Which of the crystals that contain phosphorus has the net spin moment per atom we are after

Which of the 14 crystals that contain phosphorus has a net spin moment per atom of 2.37 μB, give or take 0.10 μB? I checked one candidate at a time with PBE+U calculations in VASP 6.6.1. Earlier calculations already give the volume per atom of every candidate, listed below.

| candidate | structure | volume per atom (Å³) |
|---|---|---|
| LiEuP | Pnma | 21.13 |
| SrFePO5 | C2 | 14.06 |
| GdYNi2P8 | I4/mmm | 18.55 |
| GdMn5P3 | Cmcm | 13.55 |
| CsNi2P6O18 | C2/m | 14.73 |
| Eu2AuAsP | Cmc2_1 | 26.52 |
| BaCoP2O7 | P-1 | 13.70 |
| CrNi2P2O8 | P2_1/c | 11.59 |
| Eu2Mn12P7 | P-6 | 13.18 |
| EuIr4P4 | P4_2/nmc | 16.16 |
| CoAg2P2O7 | C2/c | 14.61 |
| Gd3InP3 | Pnma | 24.00 |
| MnZnPO5 | C2/c | 11.81 |
| Mn3CuP2O9 | P-1 | 12.21 |

The guide here was a trend from earlier results for crystals that contain phosphorus, in which a larger volume per atom mostly comes with a larger net spin moment per atom.

1. The first candidate was Eu2AuAsP, and its net spin moment per atom came out as 2.77 μB.
2. Too high, so I picked Gd3InP3, whose volume per atom of 24.00 Å³ is smaller. Its result was 3.12 μB.
3. Against the rule of thumb, Gd3InP3 took the result further from the target, which shows that the volume per atom isn't all that matters. To bring the value down, I chose LiEuP, with a smaller volume per atom of 21.13 Å³, and it gave 2.33 μB.

That puts it within the tolerance, so I stopped the search with this crystal.